### Adjusting the biaxial strain in the (0001) plane to obtain a chosen volume per atom for NbMnAs2 (P-3m1)

This study searches for the biaxial strain in the (0001) plane that brings the volume per atom of NbMnAs2 (P-3m1) to 15.57 Å³, to within 0.03 Å³, using PBEsol calculations in GPAW 26.7.0. Only the settings -2, -1, 0, +1 and +2 % were available for the runs.

The first run, at -2 %, gives 15.50 Å³.

At this point the result is too low. It is known that stretching a crystal usually gives it more volume. This points the search toward -1 %, where the value is 15.66 Å³. Both neighbouring settings, -2 % and -1 %, miss the tolerance, although the target of 15.57 Å³ lies between their results. The search therefore reports -2 % as the closest, with 15.50 Å³. Interpolating linearly between the two results gives an estimate of about -1.6 %.